# Screening crystals of space group Cmmm by mean nearest-neighbour distance

Among 13 crystals of space group Cmmm, one with a mean nearest-neighbour distance of 2.5116 Å is sought. The tolerance is 0.0400 Å. Candidates are calculated one after the other with PET-OMat-S in UPET. The mean atomic mass needs no calculation here. The known values are listed below.

<table>
<tr><th>candidate</th><th>mean atomic mass (u)</th></tr>
<tr><td>CaZn4Pd</td><td>68</td></tr>
<tr><td>ZnAg3</td><td>97</td></tr>
<tr><td>Fe2NiW2</td><td>108</td></tr>
<tr><td>CdSn2Pb3TeSe5</td><td>124</td></tr>
<tr><td>TbCo2Ni3</td><td>75</td></tr>
<tr><td>CdCo4PbB4</td><td>60</td></tr>
<tr><td>Al2GaPd2Pt</td><td>89</td></tr>
<tr><td>HfSi3O8</td><td>33</td></tr>
<tr><td>HfSiO4</td><td>45</td></tr>
<tr><td>Al2GaCo2Pt</td><td>73</td></tr>
<tr><td>Co3Rh</td><td>70</td></tr>
<tr><td>HfMoS4</td><td>67</td></tr>
<tr><td>ZrTi2NbB8</td><td>31</td></tr>
</table>

The candidates are crystals of space group Cmmm. For such crystals of space group Cmmm, earlier results link a higher mean atomic mass with a larger mean nearest-neighbour distance in most cases. The choice relies on this link.

HfSiO4 is calculated first. Its mean nearest-neighbour distance is 1.8606 Å. The result is below the target. So a crystal with a higher mean atomic mass comes next: Al2GaPd2Pt, at 89 u. It yields 2.6555 Å. The last two results suggest, on a straight line, a mean atomic mass of about 81 u. The nearest candidate still open is TbCo2Ni3 (75 u). Its result is 2.4764 Å. This is the crystal sought. The search is complete.